The aim was to find which of 10 films with (100) faces had an ionisation energy of 8.410 eV, within 0.100 eV. The ionisation energy was calculated with r2SCAN in VASP for one candidate at a time. The atomic positions and cell shapes were taken from an earlier relaxation with PBE. For each candidate, the band gap obtained in earlier calculations is listed in the table that follows.

| candidate | crystal structure | film | band gap (eV) |
|---|---|---|---|
| BiSbSe3(100) | Pnma | 11.6 Å | 1.2 |
| AlGa2SbAs2(100) | I-4m2 | 8.4 Å | 1.1 |
| GeSnO4(100) | Pmn2_1 | 9.3 Å | 0.8 |
| Pd2TeSe3(100) | P2_1 | 18.2 Å | 0.6 |
| SnO2(100) | rutile | 12.1 Å | 1.9 |
| Cs2SnCl6(100) | Fm-3m | 7.6 Å | 3.3 |
| Bi2Se3(100) | Pnma | 5.8 Å | 1.3 |
| In2SeS(100) | Pmn2_1 | 8.2 Å | 1.7 |
| Na6PbO5(100) | I4mm | 11.7 Å | 0.3 |
| Cd3Hg2Te4Se(100) | I-4m2 | 9.3 Å | 1.2 |

The choice of candidates was guided by earlier results for films with (100) faces, in which the ionisation energy was mostly higher where the band gap was larger.

1. Starting with GeSnO4(100), the calculation gave 7.031 eV.
2. As the value fell short of the target, the next candidate was SnO2(100), whose band gap was larger at 1.9 eV. The result was 8.460 eV.

This result identified the crystal that had been sought, after two runs.